Calculations with HSE06@PBE in GPAW are used to determine the biaxial strain in the (001) plane at which HfSnPb2O6 (Pmm2) reaches a band gap of 3.405 eV, allowing a deviation of 0.006 eV. The crystal structures used in these calculations had previously been relaxed with PBEsol. Calculations are available only at 0, +1.2, +2.4 and +3.6 %, so the answer can be given only in terms of these settings.

At 0 %, the initial run produces 3.531 eV. The opening run used a setting at the limit of the range, and its value turned out to be too high. This left only one side of the range open, so the search moved on to +2.4 %, where the value was 3.480 eV. This is closer to the target but still short of it, and the search therefore continues in the same direction at +3.6 %, which yields 3.406 eV. This lies within the tolerance of the target, and the search therefore ends here.